**Finding a crystal with a set density of states near the Fermi level among crystals that contain vanadium**

The goal is a density of states near the Fermi level of 0.84 states/eV per atom, to within 0.02 states/eV per atom, among 10 crystals that contain vanadium. Candidates are calculated one after another with PBEsol in VASP 6.6.1.

Table: mean nearest-neighbour distance of each candidate, from earlier calculations.

| candidate | mean nearest-neighbour distance (Å) |
|---|---|
| Sc2V2CuPd (P4/mmm) | 2.7203 |
| Hf2VC3 (P-3m1) | 2.2069 |
| Ba2VBiO6 (P4/mmm) | 2.1534 |
| TaNbVC3 (P3m1) | 2.1556 |
| HfVN2 (Imm2) | 2.1298 |
| VAsF (Cmmm) | 2.1557 |
| Hf2VRu (P4/mmm) | 2.7810 |
| VNi2Si (Pmc2_1) | 2.3165 |
| Sc4VN5 (R-3m) | 2.1779 |
| Ba2VPN4 (P4mm) | 2.0490 |

The mean nearest-neighbour distance serves as a guide here, since earlier results for crystals that contain vanadium show that a larger mean nearest-neighbour distance mostly comes with a higher density of states near the Fermi level. The calculation for Hf2VRu, the first candidate, yields 1.28 states/eV per atom. Since that is too high, VNi2Si, with a smaller mean nearest-neighbour distance of 2.3165 Å, is next. Result: 0.84 states/eV per atom. It meets the target 0.84 states/eV per atom, and the search ends with this crystal.